## Finding the share of Mg replaced by Al at which MgSi2 (R-3m) reaches a target lattice parameter a

Target: a lattice parameter a of 3.74 Å for MgSi2 (R-3m), within 0.01 Å. Setting to vary: share of Mg replaced by Al. Each value is calculated with PET-OMat-S in UPET. The available settings are 0, 25, 50, 75 and 100 %. No other values can be run.

Starting at 100 % gives 3.65 Å. As the first run was made at an end of the range and fell short, there is just one direction left to explore. Trying 50 % gives 3.70 Å. A straight line through the last two runs reaches the target at about 10 %. The nearest available setting is 0 %. It gives 3.73 Å. The tolerance is met, and no further run is needed.